### Biaxial strain in the (001) plane as a control of the band gap in AlGaIn2N4 (Cm)

At which biaxial strain in the (001) plane does the band gap of AlGaIn2N4 (Cm) come to 0.814 eV, within 0.010 eV? We answer this with vdW-DF-cx calculations in SIESTA. All structures used here were relaxed beforehand with PBEsol. Calculations are available only at 0, +0.8, +1.6 and +2.4 %.

We begin at 0 %, which gives 0.965 eV. The first run sat at the edge of the available settings and exceeded the target. The search therefore moved inward to +0.8 %, where the result was 0.891 eV. A straight line through the last two runs reaches the target at about +1.63 %. The nearest available setting, +1.6 %, gives 0.808 eV. This result lies within the tolerance, which ends the search after three runs.